**Search over strain along [100] under uniaxial stress for the density of FeNiPdPt (P2/m)**

At which strain along [100] under uniaxial stress does FeNiPdPt (P2/m) reach a density of 13.45 g/cm³, within 0.01 g/cm³? Runs with EAM in LAMMPS answer this. The available settings are 0, +1.5, +3 and +4.5 %, and no others can be run.

Starting at +1.5 %: 13.39 g/cm³.

Current result: too low. Because stretching a crystal usually lowers its density, 0 % is the setting to try next. The run gives 13.45 g/cm³. Close enough to the target of 13.45 g/cm³. Search finished.